I searched for the pressure that gives RbPbI2Br (P4/mmm) a lattice parameter a of 6.13 Å, accepting a deviation of 0.01 Å. All runs used SCAN with VASP. Calculations can only be run at the following settings: 0, 1, 2 and 3 GPa.

At 0 GPa, the calculation gives 6.32 Å.

Because pressure usually shortens the lattice parameters, and the current value is too high, the appropriate next step is 2 GPa. The run there gives 6.13 Å.

That is close enough to the target of 6.13 Å, and the search concludes after two runs.